The aim was to find the thickness of a film with (010) faces that brings the ionisation energy of GaAlAs2 (Cm) to 5.201 eV, within a tolerance of 0.004 eV, on the basis of PBEsol calculations carried out in GPAW. Runs can be carried out only at 4, 6, 8 and 10.1 Å, with no intermediate settings.

A first calculation at 10.1 Å gives a value of 5.158 eV. With the first run placed at one end of the range of settings and its result too low, all remaining candidates lie on a single side. Among them, 8 Å comes next, and it gives 5.202 eV. Since this is within the tolerance, the search is complete after two runs.